We search for the strain along [001] under uniaxial stress that brings the minimum direct gap of ZrHfSiGeO8 (I-4) to 4.372 eV. The tolerance is 0.005 eV. All runs use revPBE in GPAW. The crystal structures were relaxed beforehand with PBEsol. Runs are possible only at -2.4, -1.6, -0.8 and 0 %.

The first run, at 0 %, gives 4.431 eV. The first run sat at the edge of the available settings. Its value came out too high. All remaining candidates lie on one side, and −0.8 % is next. It yields 4.401 eV. A straight line through the last two runs reaches the target at about −1.57 %. The nearest available setting is −1.6 %. It gives 4.372 eV. This is close enough to the target of 4.372 eV. The search is complete.